We want to find the share of Cd replaced by Hg at which CdS (wurtzite) has a Debye temperature of 164.96 K, give or take 3.00 K. To find it, we run PET-OMAD-S calculations in UPET 0.3.1. The available settings are limited to 0, 25, 50 and 75 %.

Starting at 50 %, the result is 177.66 K.
That is too high, and a single run doesn't tell us which way to go, so a second run is made at 25 %. It gives 193.60 K.
The last two runs, joined by a straight line, put the target at roughly 70 %. At 75 %, the closest setting to that, the result is 162.90 K.
This lies within the tolerance around the target of 164.96 K, and the search stops after three runs.

For reference, here are all of these runs again, in the order they were carried out.

| share replaced (%) | elastic Debye temperature (K) |
|---|---|
| 50 | 177.66 |
| 25 | 193.60 |
| 75 | 162.90 |